In this example we ask at which biaxial strain in the (110) plane the mean nearest-neighbour distance of ZnS (zinc blende) reaches 2.3480 Å, within 0.0020 Å. We answer the question with calculations using Stillinger-Weber in LAMMPS 22 Jul 2025. In the present case, a calculation can be run at -2, -1, 0, +1 and +2 % only.

To begin with, we try 0 %, and the result is 2.3409 Å. The current value is too low. From physics we expect the following: stretching a crystal usually moves its atoms apart. Following this, we continue with +1 % and obtain 2.3438 Å. A straight line through the last two results reaches the target at about +2.4 %. The nearest available setting is +2 %, which gives 2.3492 Å. The value agrees with the target of 2.3480 Å within the tolerance, which concludes the search after three runs.